At which pressure does the maximum zone-centre phonon frequency without LO shift of ZnGeN2 (R3m) reach 843.89 cm⁻¹, within 3.00 cm⁻¹? PET-MAD-S 1.6 calculations in UPET answer this. Calculations are available only at 0, 5, 10 and 15 GPa.

A first calculation at 0 GPa yields 800.59 cm⁻¹.

A value below the target at the end of the range leaves only one direction open. The run with 10 GPa comes next and gives 845.07 cm⁻¹.

With this run the target of 843.89 cm⁻¹ is reached within the tolerance, after two runs in all.